## Searching crystals that contain carbon for a wanted density

Which of 12 crystals that contain carbon has a density of 5.4 g/cm³, within 0.4 g/cm³? To find out, we run r2SCAN calculations in VASP, one candidate per run.

What we have to start with is the mean atomic mass of each one:

| candidate | structure | mean atomic mass (u) |
|---|---|---|
| LaB2C2 | P4/mbm | 36.91 |
| Al2HgC2 | P-3m1 | 55.72 |
| Si9C | R3m | 26.48 |
| CdNi3C | Pm-3m | 60.10 |
| CN | Pnnm | 13.01 |
| Ti3SiC4 | P-43m | 27.47 |
| HfTa2MoC4 | Pmm2 | 85.55 |
| TaMoSiC | R3m | 79.25 |
| ZrC2 | P6/mmm | 38.42 |
| Ti6CrAlC4 | P-6m2 | 34.52 |
| W4MoC5 | Cm | 89.14 |
| Ge2C | P3m1 | 52.42 |

So for crystals that contain carbon, earlier results say the mean atomic mass and the density mostly rise together. A higher mean atomic mass tends to mean a higher density, and we pick on that basis. Starting with ZrC2, we get a density of 6.5 g/cm³. The value is too high. A crystal with a lower mean atomic mass is taken next, Ti3SiC4 (27.47 u), and gives 3.7 g/cm³. From a straight line through the last two results, we'd want a mean atomic mass around 34.12 u. That points to Ti6CrAlC4 (34.52 u), with a result of 4.5 g/cm³. Taking a straight line through the last two results, the target lands at a mean atomic mass near 42.45 u, so we try LaB2C2, at 36.91 u, and get 5.3 g/cm³. So this is the crystal we were looking for.